The task: find, among 13 crystals that contain strontium, a crystal whose maximum zone-centre phonon frequency without LO shift is 786.2 cm⁻¹, within 20.0 cm⁻¹. Each candidate gets its own PBE calculation in the unnamed plane-wave code.

The next table collects the bulk modulus for each candidate, as found in earlier calculations.

```
candidate  structure  bulk modulus (GPa)
SrHgPI          Pmm2                  21
BaSrSi4        P-3m1                  53
Sr4AlSbO8       C2/m                 112
SrHf2PbO6       Pmm2                 136
SrCa2F6       I4/mmm                  73
BaSrIn2O5         Cc                  93
SrGe2PbO6     P4/mmm                 157
Sr2NbBiO6       Amm2                  39
BaSrGa4         Pmmm                  39
SrTiO3        I4/mcm                 168
SrCaZr2O6       Pmm2                 117
SrClF         P4/nmm                  47
SrCaHf2O6       Pmm2                 135
```

Earlier results on crystals that contain strontium point to a trend: where the bulk modulus is higher, the maximum zone-centre phonon frequency without LO shift is mostly higher. This trend guides the choice.

The first candidate is SrClF. It gives 295.1 cm⁻¹.

The value is too low. Next comes SrGe2PbO6, whose bulk modulus of 157 GPa is higher, and it gives 634.6 cm⁻¹.

Too low. A higher bulk modulus should help, so we try SrTiO3 (168 GPa) and get 791.4 cm⁻¹.

With this crystal the search is complete after three runs, since it is the one we are looking for.